The task: find the biaxial strain in the (001) plane at which AlGa5P6 (C222) has a maximum zone-centre phonon frequency without LO shift of 453.2 cm⁻¹, to within 1.0 cm⁻¹. Each run is a PBEsol calculation in the unnamed plane-wave code. Only the settings -2.4, -1.2, 0, +1.2 and +2.4 % are available for runs.

The search begins at 0 %, which gives 441.5 cm⁻¹.

The value is too low. With only one run we cannot yet tell which direction raises it, so a second run follows at -2.4 %: 453.3 cm⁻¹.

This meets the target within the tolerance, and the search ends.

For exactly 453.2 cm⁻¹, interpolation between the runs gives about -2.38 %.